## Looking through crystals that contain indium for a given volume per atom

I used SevenNet-l3i5 in SevenNet to find which of 12 crystals that contain indium reaches a volume per atom of 14.808 Å³. The tolerance was 0.500 Å³, and each run covered one candidate. The candidates and their known mean atomic mass:

```
candidate    structure  mean atomic mass (u)
ScAlGaInAs4         Pm                 69.52
InH3         ReO3 type                 29.46
GaInN2              Cm                 53.14
LiInSe2          P-4m2                 69.93
Y2ScAlInN5        Imm2                 43.46
InCuO2        P6_3/mmc                 52.59
In2Ge2O7          C2/m                 44.26
In4Au           I4/mmm                131.25
LaInCu2        Heusler                 95.21
In2AsP             R3m                 83.88
InAuO            P-42m                109.26
In2SnO5           Pnma                 53.54
```

I went by a trend seen in earlier results for crystals that contain indium. Those with a higher mean atomic mass mostly have a larger volume per atom.

1. The search began with InH3. That gives 13.972 Å³.
2. This falls short. Y2ScAlInN5 has a higher mean atomic mass, 43.46 u, so I tried it next. It gives 12.700 Å³.
3. Y2ScAlInN5 took the result further from the target. That shows the mean atomic mass is only a rough guide. Since the value was too low, I went for In2SnO5, with a higher mean atomic mass of 53.54 u. It came out at 14.921 Å³.

This is the one. The search among the crystals stops here.